Search among crystals that contain indium by formation energy

Using ABINIT and PBEsol, the formation energy of 11 crystals that contain indium is calculated one candidate at a time until a value of -0.7635 eV/atom within 0.0300 eV/atom is found.

The table below lists the known mean atomic mass of each candidate.

\begin{tabular}{lr}
\hline
candidate & mean atomic mass (u) \\
\hline
LiYInP2 (Pmmm) & 54.52 \\
GaIn2As2P (I-4m2) & 80.03 \\
Sc2GaIn2N5 (Imm2) & 45.93 \\
GaIn (CsCl type) & 92.27 \\
InAgSO (R3m) & 67.69 \\
GaInSbN (Pm) & 80.08 \\
ScGa2InO6 (P-3m1) & 39.52 \\
AlGaInSb3 (Cm) & 96.13 \\
Ga2In2SbP3 (Cm) & 72.97 \\
InAlSb2 (F-43m) & 96.33 \\
AlIn2P3 (P3m1) & 58.26 \\
\hline
\end{tabular}

Earlier results for crystals that contain indium show that those with a higher mean atomic mass mostly have a higher formation energy. For crystals that contain indium, this is used to guide the choice. The formation energy of AlIn2P3, taken first, comes out as -0.3049 eV/atom. A lower mean atomic mass is sought because the last value is too high. The candidate Sc2GaIn2N5 (45.93 u) is taken and gives -0.7488 eV/atom. The crystal sought is thereby found, and no further candidates are examined.